# Required thickness of a film with (001) faces for a target density of states near the Fermi level in CoCu (Pmmn)

We need the thickness of a film with (001) faces that brings the density of states near the Fermi level of CoCu (Pmmn) to 0.910 states/eV per atom, within 0.004 states/eV per atom. Runs are made with PBEsol in GPAW 26.7.0. The run grid is fixed at 5, 10, 15 and 20.1 Å. Points between these settings cannot be run.

We begin at 10 Å and get 0.951 states/eV per atom. Too high, and one point cannot show the trend. Second run at 20.1 Å: 0.899 states/eV per atom.

The results at 10 Å and 20.1 Å bracket the target. We run at 15 Å. Result: 0.909 states/eV per atom. This falls within the tolerance, and the search is done.

The runs above are summarized in the table below, oldest first.

```
thickness (Å)  DOS within 0.2 eV of the Fermi level (states/eV per atom)
10                                                                 0.951
20.1                                                               0.899
15                                                                 0.909
```